Using PET-MAD-S 1.6 in UPET, we look for the biaxial strain in the (100) plane that brings the mean nearest-neighbour distance of NbP (I4_1md) to 2.5539 Å, within 0.0006 Å. Keep in mind that the settings are fixed in advance. Only 0, +0.5, +1 and +1.5 % can be used.

As a starting point, we take 0 %. The result is 2.5410 Å. At this point the value is too low. It is known that stretching a crystal usually moves its atoms apart, so the search moves to +1 %. The result there is 2.5504 Å. From the last two runs, a linear estimate gives about +1.37 %. The run at +1.5 %, the nearest setting available, yields 2.5539 Å. With 2.5539 Å at +1.5 %, the target is reached, and the search is complete.